# Worked exercise: finding the thickness of a film with (010) faces that gives AlGaInN3 (Cm) a chosen mean nearest-neighbour distance

Exercise: find the thickness of a film with (010) faces for which the mean nearest-neighbour distance of AlGaInN3 (Cm) equals 1.9049 Å to within 0.0010 Å. We use PET-OMat-S, as implemented in UPET. The calculations are limited to the settings 4.9, 6.5, 8.1 and 9.7 Å.

At 8.1 Å, the calculation gives 1.9197 Å. This is too high. One run alone does not tell us which way to go, so we try 9.7 Å. It gives 1.9234 Å.

Going that way made things worse. So we go the other way, to 4.9 Å, and obtain 1.8954 Å. The target is enclosed by the runs at 4.9 Å and 8.1 Å. A run at 6.5 Å, inside this range, gives 1.9051 Å. This lies within the tolerance, so we are done.